rev-vdW-DF2 calculations in Quantum ESPRESSO are used to find the pressure that gives InCuI4 (C2/m) a lattice parameter c of 6.751 Å. A result within 0.020 Å counts as a match. The settings that can be computed are 0, 2, 4 and 8 GPa.

First run: 7.125 Å at 0 GPa.

A value that is too high calls for a change of setting. It is known that pressure usually shortens the lattice parameters. This points to 4 GPa. With 4 GPa, the value is 6.926 Å.

A straight line through the last two runs reaches the target at about 7.5 GPa. The nearest available setting is 8 GPa. It gives 6.765 Å.

The result meets the target within the tolerance. No further runs are needed.